## Candidate crystals that contain titanium for a prescribed formation energy

Among 11 crystals that contain titanium, the aim is to find one with a formation energy of -2.99 eV/atom, within 0.10 eV/atom. The formation energy is calculated with PBEsol in VASP, one candidate at a time.

The candidates and their known mean atomic masses are listed below.

| candidate | mean atomic mass (u) |
|---|---|
| TiTl2F6 (P-3m1) | 63.4 |
| TiSiO4 (I-4) | 23.3 |
| TiCo2Ag (P4/mmm) | 68.4 |
| TiTaS4 (Cmmm) | 59.5 |
| LaYTi2O6 (I-42m) | 42.0 |
| TiTaNbN3 (P3m1) | 60.6 |
| Ti2CoNiO6 (R3) | 30.9 |
| ZrTi2TaO8 (Cmm2) | 41.3 |
| TiTaAl2 (Amm2) | 70.7 |
| Hf3TiN4 (P4/mmm) | 79.9 |
| ScTiO3 (R3c) | 28.2 |

Earlier work on crystals that contain titanium links the mean atomic mass to the formation energy. Where the mean atomic mass is higher, the formation energy is mostly higher as well. This guides the selection.

For the first candidate, TiTaNbN3, the formation energy is -1.43 eV/atom.

Since the result is too high, a candidate with a lower mean atomic mass is chosen. Ti2CoNiO6 has a mean atomic mass of 30.9 u and gives -2.15 eV/atom.

Too high a value calls for a lower mean atomic mass. The candidate TiSiO4, with 23.3 u, is calculated next and gives -2.96 eV/atom.

With this result the sought crystal is found. The search is complete.